Which of the crystals of space group P4/mmm that contain molybdenum has the maximum zone-centre phonon frequency without LO shift we want?

I look among 13 crystals of space group P4/mmm that contain molybdenum for one with a maximum zone-centre phonon frequency without LO shift of 319 cm⁻¹, within 3 cm⁻¹. Each candidate is calculated separately with HSE06 in the unnamed code. The table below lists the bulk modulus of each candidate, taken from earlier calculations.

| candidate | bulk modulus (GPa) |
|---|---|
| Ti2GaMo | 154.21 |
| Ti2NiMo | 171.94 |
| Ti2AlMo | 148.39 |
| Nb5WMo4 | 240.21 |
| Rh2WMo | 317.98 |
| NbMoSi4 | 206.86 |
| TaNb2Mo3 | 240.58 |
| NbWMo2 | 273.08 |
| AlCu2Mo | 172.28 |
| TaW2Mo3 | 289.79 |
| Nb5Mo3 | 214.68 |
| NbCu6Mo | 172.98 |
| InMo3 | 176.45 |

Among crystals of space group P4/mmm that contain molybdenum, earlier results show that a higher bulk modulus mostly comes with a lower maximum zone-centre phonon frequency without LO shift. So I use the bulk modulus to decide which candidate to try.

For Nb5WMo4, the first candidate, I get a maximum zone-centre phonon frequency without LO shift of 269 cm⁻¹. The result is below the target. I therefore choose InMo3, with a lower bulk modulus of 176.45 GPa, and get 291 cm⁻¹. This is too low, so I take a crystal with a lower bulk modulus next: Ti2AlMo, whose bulk modulus is 148.39 GPa. It gives 321 cm⁻¹. That fits 319 cm⁻¹ within the tolerance, and the search ends after three runs.